**The biaxial strain in the (010) plane at which Ca4GeN4 (P2_1/c) reaches a target band gap**

I looked for the biaxial strain in the (010) plane at which the band gap of Ca4GeN4 (P2_1/c) reaches 2.34 eV, within 0.01 eV, by calculating it with HSE06 in the unnamed code. All calculations used structures that had previously been relaxed with r2SCAN. Only -3, -1.5, 0, +1.5 and +3 % can be used as settings.

I started at 0 %, which gives 2.46 eV. Because the result is too high and a single point gives no direction, the next run was at +3 %. It yields 2.34 eV. The value is within the tolerance, so the search was complete after two runs.